**Tuning the lattice parameter c of InAgO2 (P6_3/mmc) through the share of In replaced by Al**

The aim of this part of the work was to locate the share of In replaced by Al for which the lattice parameter c of InAgO2 (P6_3/mmc) equals 12.414 Å within a tolerance of 0.020 Å. The calculations were carried out with MACE-MPA-0 in MACE. Since runs are possible only at 0, 16.7, 50, 83.3 and 100 %, the answer is restricted to these values.

An initial calculation at 16.7 % yields 12.812 Å. As this exceeds the target and the direction of the dependence was not yet known, we made a second run at 83.3 % and obtained 12.483 Å. From a linear estimate through the previous two runs, the target should lie at about 97 %. The closest setting that can be used is 100 %, and it gives 12.413 Å. This is close enough to the target of 12.414 Å to fall within the tolerance, which ended the search.